Setting the density of Si2Ge3Sn3 (P3m1) by varying the biaxial strain in the (11-20) plane

At what biaxial strain in the (11-20) plane does the density of Si2Ge3Sn3 (P3m1) reach 4.96 g/cm³, to within 0.01 g/cm³? We answer this with PBEsol calculations in VASP. Calculations are available only at -1, -0.5, 0, +0.5 and +1 %, so the answer has to be one of these settings.

A first calculation at 0 % yields 4.99 g/cm³.

At present the result is too high. We know that stretching a crystal usually lowers its density, and this points towards +0.5 %. That setting gives 4.96 g/cm³. Since this is within the tolerance of the target value, the search is complete after two runs.